Among 12 crystals that contain oxygen, which has a transverse speed of sound of 2.62 km/s, within 0.06 km/s? We calculate the transverse speed of sound for one candidate after another with LDA in SIESTA. The candidates and their known mean atomic masses:

| candidate | mean atomic mass (u) |
|---|---|
| WO3 (P4/nmm) | 58.0 |
| ZnSnO3 (R32) | 46.4 |
| IrRuO4 (I4_1md) | 59.5 |
| Li6BrClO2 (P4/mmm) | 18.9 |
| LiNbO3 (P4/mbm) | 29.6 |
| ZnCdO2 (P3m1) | 52.4 |
| BaMoO3 (cubic perovskite) | 56.3 |
| IrRuO4 (Cmmm) | 59.5 |
| Li2TaNbO6 (R3) | 38.4 |
| InSb2BrO4 (P4/mmm) | 62.8 |
| AlInO3 (R3m) | 38.0 |
| GaCuO2 (P6_3/mmc) | 41.3 |

Among crystals that contain oxygen, a higher mean atomic mass mostly goes with a lower transverse speed of sound, according to earlier results. The search uses this rule.

1. We begin with IrRuO4 (Cmmm) and obtain 3.29 km/s.
2. The result exceeds the target. We therefore choose InSb2BrO4, whose mean atomic mass is higher (62.8 u), and obtain 2.62 km/s.

This is the required crystal. The search took two runs.